Finding a crystal with a chosen band gap among crystals that contain beryllium

Question: which of 14 crystals that contain beryllium has a band gap of 1.86 eV, within 0.20 eV? The band gap is calculated one candidate at a time with HSE06 in VASP 6.6.1.

The table lists the mean nearest-neighbour distance of each candidate, taken from earlier calculations.

```
candidate        structure  mean nearest-neighbour distance (Å)
BeHg2PbTe4             R3m                                2.732
MnBe3Se4             P-43m                                2.295
HfBe2               P6/mmm                                2.350
BeCu2GeTe3Se            P1                                2.393
BeTe           zinc blende                                2.437
BeAg2SiS4               P1                                2.194
Be2SiGeAs4             I-4                                2.284
ZnBeS2               I-42d                                2.171
ZnBeGaCuS4             I-4                                2.193
Be4SO3               P-43m                                1.747
Be2Ge         antifluorite                                2.319
Be2SiGeAs2P2            P1                                2.217
MgBeCd2Te4            P3m1                                2.679
MgBe2As2             P-3m1                                2.381
```

For crystals that contain beryllium, earlier results link mean nearest-neighbour distance and band gap: where the mean nearest-neighbour distance is larger, the band gap is mostly smaller. This sets the order of the search.

The first candidate is BeTe. Its band gap comes out as 2.68 eV. Too high, so a crystal with a larger mean nearest-neighbour distance is next: MgBeCd2Te4 (mean nearest-neighbour distance 2.679 Å). It gives 2.07 eV. To bring the value down, BeHg2PbTe4 is chosen for its larger mean nearest-neighbour distance (2.732 Å). Result: 0.71 eV. The search ended without a match. Based on the results so far and the search rule, the wanted crystal should have a mean nearest-neighbour distance between 2.679 Å and 2.732 Å, but none of the untried candidates falls in that range. The closest result was that of MgBeCd2Te4, at 2.07 eV.